Screening crystals with the antifluorite structure for one particular minimum direct gap

Here are 9 crystals with the antifluorite structure. We want one whose minimum direct gap comes to 3.862 eV, within 0.100 eV. Candidates are calculated one after another with G0W0@PBE in ABINIT. A separate method, PBEsol, was used to relax the structures first. The following table lists the known mean atomic mass of each candidate:

| candidate | mean atomic mass (u) |
|---|---|
| Li2Se | 30.95 |
| Rb2S | 67.67 |
| Li2O | 9.96 |
| Li2S | 15.31 |
| Na2S | 26.01 |
| Mg2Si | 25.56 |
| Na2Se | 41.65 |
| K2S | 36.75 |
| Be2C | 10.01 |

Earlier results for crystals with the antifluorite structure show a pattern. Those with a higher mean atomic mass mostly have a smaller minimum direct gap. That helps steer the search.

The search opens with Li2O. Its minimum direct gap is 7.879 eV. The result is too high. The next pick is Na2Se, with a higher mean atomic mass of 41.65 u. It returns 3.561 eV. Drawing a straight line through the last two results suggests a mean atomic mass of about 39.44 u. Next is K2S, which comes nearest with 36.75 u. It returns 4.395 eV. Here the search comes to an end. The results and the guiding rule suggest that the mean atomic mass of the wanted crystal lies between 36.75 u and 41.65 u. Every untried candidate lies outside that range. The best result, 3.561 eV, belonged to Na2Se. That closes the search after three runs.